**Crystals that contain aluminium: search for a given density**

To find which of 9 crystals that contain aluminium reaches a density of 6.4 g/cm³ within 0.1 g/cm³, we ran PBEsol calculations in GPAW 26.7.0, one candidate at a time. The table below gives the known mean atomic mass of each candidate.

```
candidate             mean atomic mass (u)
Al4Cu (Immm)                          34.3
Al2Mo (antifluorite)                  50.0
Al2Ge2O7 (C2/c)                       28.3
Al3Ga2SbAs4 (R3m)                     64.2
Al3Cd5 (Amm2)                         80.4
AlMo3 (Fm-3m)                         78.7
Al4Ga3Tl (R-3m)                       65.2
AlCd (Fd-3m)                          69.7
Al2InAsP2 (P3m1)                      50.9
```

Among crystals that contain aluminium, a higher mean atomic mass had mostly gone with a higher density in earlier results, and we chose candidates accordingly.

1. We started with Al2Mo, which gave 4.5 g/cm³.
2. Since the result was too low, we chose AlCd, with a higher mean atomic mass (69.7 u). Its result was 5.9 g/cm³.
3. The last two results, on a straight line, pointed to a mean atomic mass of about 76.7 u. Among those left, AlMo3 (78.7 u) was nearest. Its result was 8.7 g/cm³.

No crystal was found. The rule used for the search, together with the results up to that point, placed the required mean atomic mass between 69.7 u and 78.7 u. None of the remaining candidates had a value there. Of the crystals computed, AlCd came closest, with 5.9 g/cm³.